# Dependence of the lattice parameter a of WGeO5 (I4mm) on the pressure and search for a target value

The aim is to identify the pressure for which the lattice parameter a of WGeO5 (I4mm) equals 5.0816 Å to within 0.0020 Å. This is addressed by calculations with VASP at the PBE level. Runs can be carried out at 0, 2, 4 and 8 GPa and at no other settings.

At 0 GPa, a value of 5.1039 Å is obtained.
It is known that pressure usually shortens the lattice parameters. With the value so far too high, 4 GPa was therefore calculated next, giving 5.0810 Å.
This meets the target: at 4 GPa, 5.0810 Å is obtained.
The setting that would give exactly 5.0816 Å is estimated by interpolation to be about 3.90 GPa.